**Searching crystals that contain boron for a chosen Young's modulus**

Among 12 crystals that contain boron, we look for one whose Young's modulus is 172 GPa, give or take 10 GPa, using PET-MAD-S 1.6+D3(BJ) in UPET to calculate one candidate after another.

Earlier calculations supply one number per candidate, the volume per atom:

| candidate | structure | volume per atom (Å³) |
|---|---|---|
| B7Sb4P3 | R3m | 15.05 |
| Al2B3As2P3 | Cm | 15.34 |
| AlB5PN5 | Cm | 11.63 |
| In6BAs7 | R3m | 25.96 |
| ScAlB2N4 | Pm | 8.48 |
| Al2B3As5 | Cm | 16.84 |
| AlGaB2N4 | Amm2 | 8.13 |
| GaB5PN5 | Cm | 12.03 |
| InB5PN5 | Cm | 12.64 |
| B2PN | Pmc2_1 | 8.61 |
| Al2BAsP2 | P3m1 | 18.12 |
| BP | R-3m | 11.53 |

Earlier results for crystals that contain boron show that those with a larger volume per atom mostly have a lower Young's modulus. This guides the choice of the next candidate. First up is B2PN, which gives 472 GPa. That is too high, so the next candidate should have a larger volume per atom: Al2BAsP2, at 18.12 Å³. It gives 143 GPa. A straight line through the last two results puts the target at a volume per atom of about 17.28 Å³. Of the crystals left, Al2B3As5 comes nearest, at 16.84 Å³, and gives 177 GPa. That matches the target of 172 GPa within the tolerance, so the search ends with this crystal.